### Finding the pressure that gives RbLaO2 (R-3m) the wanted basal-plane lattice thermal conductivity at 300 K

This part concerns RbLaO2 (R-3m). Using PBEsol calculations in VASP 6.6.1, I search for the pressure at which its basal-plane lattice thermal conductivity at 300 K is 7.8 W/(m K), give or take 0.1 W/(m K). I have set up calculations at 0, 2.5, 5 and 7.5 GPa only. Settings between these values are not possible.

My first calculation was at 7.5 GPa. The result is 8.3 W/(m K).

Since the first value, taken at one end of the available settings, was too high, the remaining candidates all lie on a single side. Next comes 5 GPa, and it gives 7.8 W/(m K). This result lies within the tolerance, and I ended the search at this point.